The question is which of 8 single layers has an ionisation energy of 4.510 eV, within 0.030 eV. I calculated the ionisation energy for one candidate at a time, with MS2 in GPAW 26.7.0. Before these calculations, the structures were relaxed with rev-vdW-DF2. Earlier calculations give the band gap of each candidate. Here they are:

| candidate | band gap (eV) |
|---|---|
| GeSnO2 | 1.77 |
| Sn2TeSe | 0.38 |
| Pb2TeSe | 0.92 |
| Ge2TeSe | 0.62 |
| GeSnTe2 | 0.72 |
| BP | 1.23 |
| GeSnSe2 | 0.84 |
| MoTe2 | 1.14 |

Among single layers, a larger band gap mostly goes with a higher ionisation energy. That is what earlier results show. It guided my choice here.

The first candidate is Sn2TeSe. Its ionisation energy comes out as 4.051 eV. The value is too low. Next came GeSnTe2, with a larger band gap of 0.72 eV. That gives 4.529 eV. So this is the crystal that meets 4.510 eV.